# Finding a wanted bulk modulus among crystals of space group P4/mmm

Among 12 crystals of space group P4/mmm, we look for a bulk modulus of 37.21 GPa, with a tolerance of 6.00 GPa. The bulk modulus is calculated with PET-MAD-S 1.6 in UPET, one crystal after another.

Here are the volumes per atom of the candidates, from calculations done before.

```
candidate   volume per atom (Å³)
RbCu4Te3                   23.86
TiNbB2                     12.02
GaAlAs2                    18.59
NaCuI2                     27.55
Al2PN                      12.35
Lu6ZnSnC2                  20.74
GaBiN2                     13.58
Cd6TeSe2S3                 22.54
ZnAgPt2                    15.21
K2SnPbH6                   17.27
HfNbCN                     11.48
CuGePF                     14.86
```

Among crystals of space group P4/mmm, a larger volume per atom has in earlier results mostly gone with a lower bulk modulus, and we use this to pick the next candidate.

For NaCuI2, the first candidate, the bulk modulus is 30.78 GPa. Since the value is too low, we move to RbCu4Te3, which has a smaller volume per atom (23.86 Å³). The result is 38.28 GPa. So this is the crystal that matches the target of 37.21 GPa, and the search ends.